What biaxial strain in the (0001) plane brings the density of CaMg2N2 (P-3m1) to 3.08 g/cm³? We accept anything within 0.01 g/cm³ and find it with LDA calculations in SIESTA 5.4.2. The settings we can run are -2.4, -1.6, -0.8 and 0 %, and those are the only ones available to us.

Starting at 0 %, we get 3.04 g/cm³. The result is too low. It helps to recall that stretching a crystal usually lowers its density. Following that, we try −0.8 %, which gives 3.08 g/cm³. Close enough, so no further runs are needed.